The aim is to identify, among 10 crystals of three elements, a crystal whose elastic constant C11 is 70 GPa to within 10 GPa. Candidates are calculated one after another with MACE-MPA-0 using MACE. The table below lists, for each candidate, the mean nearest-neighbour distance obtained in earlier calculations.

| candidate | structure | mean nearest-neighbour distance (Å) |
|---|---|---|
| Ag2PdSn | F-43m | 2.8731 |
| MgHfN2 | P3m1 | 2.0871 |
| TiCrCo4 | F-43m | 2.4826 |
| TaMoC2 | P-3m1 | 2.2330 |
| Ga2BP3 | P3m1 | 2.1804 |
| In3As2P | I-4m2 | 2.6382 |
| ZrCdO3 | R-3 | 2.1159 |
| La5YO9 | P3m1 | 2.4068 |
| MgCd3S4 | P3m1 | 2.5330 |
| Ga2Fe3Mo3 | R-3m | 2.5347 |

The search draws on a tendency seen in earlier results for crystals of three elements, where those with a larger mean nearest-neighbour distance mostly have a lower elastic constant C11.

The search starts with MgHfN2, which gives 332 GPa.

The value is above the target. Next comes a crystal with a larger mean nearest-neighbour distance: MgCd3S4, at 2.5330 Å. Its result is 72 GPa.

The result is close enough to 70 GPa, so this is the crystal that was looked for. The search took two runs.